## GaInP2 (P-4m2): finding the right strain along [001] under uniaxial stress for a target transverse strain

Task: tune the strain along [001] under uniaxial stress until GaInP2 (P-4m2) has a transverse strain of −0.179 %, within 0.030 %. All runs are PBEsol in VASP. The available settings are limited to -1, -0.5, +0.5 and +1 %, and the answer must be sought among these.

The first run, at −1 %, gives 0.346 %. With the value too high and knowing that a crystal that is stretched in one direction usually shrinks across it, we step over to −0.5 %. That run gives 0.172 %. Drawing a straight line through the last two points puts the target near +0.51 %. So next is +0.5 %: −0.169 %. Close enough to −0.179 %, so we're done.